Goal: among 12 crystals that contain silver, one with a Debye temperature of 346.0 K, within 7.0 K. The Debye temperature is calculated per candidate with PET-OMat-S in UPET. Earlier calculations give the volume per atom for every candidate. These values are collected in the following table.

```
candidate    structure  volume per atom (Å³)
In3NiAg           P3m1                20.612
GaInAg2Te4        Ama2                33.725
Co2CuAg           P2/m                12.923
NiCuAg4Sn2          Pm                17.514
Al3Ni2Ag          P2/m                13.688
YAg3B            Pm-3m                18.003
CdAg2Au           P3m1                18.686
InAgSeS             Cc                26.992
Ag2Au2Pt          P2/c                17.218
NiAgAsI            R3m                22.351
LiV2AgO4          P2/m                12.466
Fe3Ag       Cu3Au type                13.401
```

Earlier results for crystals that contain silver suggest a rule. Those with a larger volume per atom mostly show a lower Debye temperature, and this steers the choice.

Starting with CdAg2Au, we get 172.0 K.

The value is too low. Co2CuAg, with a smaller volume per atom of 12.923 Å³, comes next and gives 347.6 K.

With this result the target of 346.0 K is met, and the search among the crystals is complete.